To find the biaxial strain in the (001) plane that gives SiGe2SnO8 (P-1) a band gap of 2.531 eV (within 0.010 eV), we ran a series of r2SCAN calculations in GPAW. For this question, the choice is limited to -0.5, 0, +0.5 and +1 %, since those are the only settings at which runs are possible.

A first calculation at 0 % returns 2.675 eV.

That is too high, and a single run does not tell us which way to move. A second run at +1 % gives 2.535 eV. This falls inside the tolerance, so no further runs are needed. In total the search took two runs.